Task: find the pressure at which the lattice parameter c of Al2GaN3 (C222) reaches 4.376 Å within 0.003 Å, using PBEsol calculations in VASP. The calculations can be run at 0, 2.5, 5 and 7.5 GPa and at no other setting.

At 0 GPa: 4.412 Å.

Value too high. Since pressure usually shortens the lattice parameters, next: 5 GPa, giving 4.377 Å.

The result is close enough to 4.376 Å, so the search is complete after two runs.